### A target effective electron mass among crystals that contain lead

Target: an effective electron mass of 0.288 mₑ, with a tolerance of 0.009 mₑ, from a pool of 12 crystals that contain lead. We calculate candidates one by one with rVV10 in VASP 6.6.1. Earlier calculations give the band gap of each candidate. The table below lists them.

```
candidate         band gap (eV)
SnPbSeS (Pmn2_1)           0.38
LaTaPb2O6 (Pmm2)           1.67
Pb3I5Br (P3m1)             1.95
PbZrO3 (P4mm)              2.12
HfPtPbO4 (I4mm)            0.56
ZnPbS2 (P6_3mc)            0.80
ZnPbSe2 (P3m1)             0.48
ZnPbTe2 (P6_3mc)           0.41
ZnPbTe2 (P3m1)             0.34
Pb2SO (Pmc2_1)             0.78
SnPbSeS (Pmc2_1)           0.56
PbSeO3 (P2_1/m)            2.71
```

Earlier results for crystals that contain lead show that those with a larger band gap mostly have a larger effective electron mass. We use this to choose the next candidate.

1. The first calculation, for HfPtPbO4, gives an effective electron mass of 0.344 mₑ.
2. Too high, which points to a smaller band gap. ZnPbTe2 (P3m1), at 0.34 eV, gives 0.290 mₑ.

So this crystal is the one we were looking for.